# Search of crystals that contain aluminium for a wanted mean nearest-neighbour distance

Among 11 crystals that contain aluminium, which one reaches a mean nearest-neighbour distance of 2.1567 Å, within 0.0300 Å? Candidates are calculated one by one with r2SCAN+rVV10 in VASP. Below is the mean atomic mass of each candidate, which is known in advance.

```
candidate,structure,mean atomic mass (u)
YAl4GaN6,P3m1,29.22
Al2IN,P-6m2,48.72
TiNbAl2,Heusler,48.68
Al3As2P,I-4m2,43.63
AlGaAg2S4,I-4,55.09
ScAlIn2N4,Cm,44.70
AlB2PN2,Cm,17.93
AlGaIr2,P4/mmm,120.29
YScAlN3,Imm2,33.81
Al2GaInSbAsP2,Cm,62.14
AlGaTl2Se4,I-42m,102.67
```

For crystals that contain aluminium, earlier results suggest that a higher mean atomic mass usually comes with a larger mean nearest-neighbour distance, so the choice follows that trend.

For AlGaIr2, the first candidate, the calculation gives 2.6036 Å. Since the result is above the target, I picked Al2GaInSbAsP2, with a lower mean atomic mass of 62.14 u, and got 2.4609 Å. Too high. Moving to a lower mean atomic mass, the next candidate is YScAlN3 at 33.81 u, giving 2.1550 Å. This one is within tolerance: YScAlN3 at 2.1550 Å. That makes three runs in all.